GeSn2C (P-4m2): lattice parameter c as a function of pressure

The aim was to find the pressure at which the lattice parameter c of GeSn2C (P-4m2) reached 5.62 Å, within 0.01 Å. This was determined by calculations with PBEsol in SIESTA. The calculations were restricted to 0, 2, 4 and 6 GPa, and no other settings were available.

A first calculation was carried out at 0 GPa and gave 5.69 Å.

The current value was too high, and because pressure usually shortens the lattice parameters, the search turned to the side this implied. At 4 GPa the result was 5.61 Å. As this was within the tolerance, the search stopped at that point.